Problem: which of 10 crystals that contain tin has a basal-plane thermal expansion coefficient at 300 K of 8.15 ×10⁻⁶/K, within 0.80 ×10⁻⁶/K? The basal-plane thermal expansion coefficient at 300 K is calculated for one candidate at a time with PBEsol in VASP 6.6.1.

Before starting, we collect the formation energy of each candidate from earlier calculations in a table.

| candidate | structure | formation energy (eV/atom) |
|---|---|---|
| Si3Sn | R3m | 0.13 |
| AuSn | NiAs type | -0.21 |
| Sn3Te2S | P-3m1 | -0.33 |
| SnPbTe2 | R-3m | -0.33 |
| NaSnN | P6_3mc | -0.18 |
| PbSnS2 | R-3m | -0.50 |
| SrGaSnH | P3m1 | -0.51 |
| Si2GeSn | P-4m2 | 0.11 |
| Cd3SnTe4 | P4/mmm | -0.27 |
| CuSn | NiAs type | -0.07 |

Since earlier results for crystals that contain tin show that a higher formation energy mostly comes with a smaller basal-plane thermal expansion coefficient at 300 K, the formation energy serves as a guide. We begin with PbSnS2 and obtain 22.44 ×10⁻⁶/K. Too high, then. Next is CuSn, whose formation energy of -0.07 eV/atom is higher, and it yields 15.71 ×10⁻⁶/K. To bring the result down, the search picks a crystal with a higher formation energy: Si3Sn (0.13 eV/atom). It gives 3.83 ×10⁻⁶/K. From a linear estimate, the target corresponds to a formation energy near 0.06 eV/atom. The closest remaining crystal is Si2GeSn, at 0.11 eV/atom, and its result is 4.11 ×10⁻⁶/K. Here the search ends without a result. By the rule that guided it and the outcome of the four runs, the wanted formation energy lies between -0.07 eV/atom and 0.11 eV/atom. Since none of the untried candidates falls in that interval, there is nothing left to compute. The closest value obtained was 4.11 ×10⁻⁶/K, for Si2GeSn.